The aim is to find, among 12 crystals of space group P-4m2 that contain selenium, one with a linear thermal expansion coefficient at 300 K of 4.72 ×10⁻⁶/K, within 0.10 ×10⁻⁶/K. Candidates are calculated one by one with PBEsol in VASP. From earlier calculations, the candidates have the following Debye temperatures:

| candidate | elastic Debye temperature (K) |
|---|---|
| Zn2TeSe | 241 |
| Be2TeSe | 380 |
| ZnCd2HgSe4 | 187 |
| Zn2SeO | 302 |
| Cd2TeSe | 169 |
| Cd4Se3S | 189 |
| MgZnSe2 | 249 |
| Zn4Te3Se | 233 |
| Be2SeS | 548 |
| Mg2TeSe | 207 |
| Zn2SeS | 309 |
| ZnHgSe2 | 192 |

Earlier results for crystals of space group P-4m2 that contain selenium show that a higher Debye temperature mostly goes with a larger linear thermal expansion coefficient at 300 K. This guides the choice.

Candidate one is Cd4Se3S, at 3.93 ×10⁻⁶/K. Since the result lies below the target, MgZnSe2 comes next, with a higher Debye temperature of 249 K. Its value is 5.72 ×10⁻⁶/K. A linear estimate gives a Debye temperature of about 215 K for the target. Among those left, Mg2TeSe with 207 K is closest, and its value is 4.72 ×10⁻⁶/K. With this result, the crystal sought is found after three runs.